The task is to find the strain along [111] under uniaxial stress at which the minimum direct gap of BP (zinc blende) reaches 3.29 eV, within 0.01 eV. This is answered by calculations with PBE+D3 in SIESTA. A run may be performed at each of the settings -1.5, -1, -0.5 and 0 %, but at no other setting.

The first run, at -0.5 %, gives 3.34 eV. The value is too high, and with only one run the direction is undetermined. The second run, at -1.5 %, gives 3.23 eV. Taking the last two runs and assuming a straight line, the target is expected near -0.95 %. The nearest possible setting is -1 %, and it gives 3.29 eV. This lies within the tolerance of the target value, and no further runs are needed.

The table below summarises every run described so far, arranged in the order of execution.

| strain (%) | minimum direct gap (eV) |
|---|---|
| -0.5 | 3.34 |
| -1.5 | 3.23 |
| -1 | 3.29 |